Using SevenNet-0 in SevenNet 0.13.0, we calculate the formation energy of 12 crystals that contain barium one by one until one reaches −1.2503 eV/atom within 0.0800 eV/atom.

The table below lists the mean nearest-neighbour distance of every candidate from earlier calculations.

```
candidate    structure  mean nearest-neighbour distance (Å)
BaMgCdTeO6       F-43m                               2.1415
BaSr2Ti3O9       P-3m1                               2.1450
BaNaHfBiO6       F-43m                               2.2557
BaZrN2            R-3m                               2.4338
Ba3CdO4           Amm2                               2.5083
BaSnO2F2           R3m                               2.2301
Ba2GeTe3         P-3m1                               3.3246
Ba2TiVS6         P-3m1                               2.5979
Ba3ZrTiSnO9       Amm2                               2.2106
Ba2SrTi3O9        Cmmm                               2.1605
BaCaMgTeO6       F-43m                               2.1420
BaSrHfTiO6        Amm2                               2.1164
```

The choice follows a trend in earlier results for crystals that contain barium: a larger mean nearest-neighbour distance usually comes with a higher formation energy.

Our first calculation, on Ba3CdO4, returns −2.1369 eV/atom. The result falls short of the target. We therefore pick Ba2TiVS6, whose mean nearest-neighbour distance is larger at 2.5979 Å, and obtain −1.5382 eV/atom. Too low. The next candidate, Ba2GeTe3, has a larger mean nearest-neighbour distance (3.3246 Å) and yields −1.2033 eV/atom. That matches the target of −1.2503 eV/atom, and the search stops after three runs.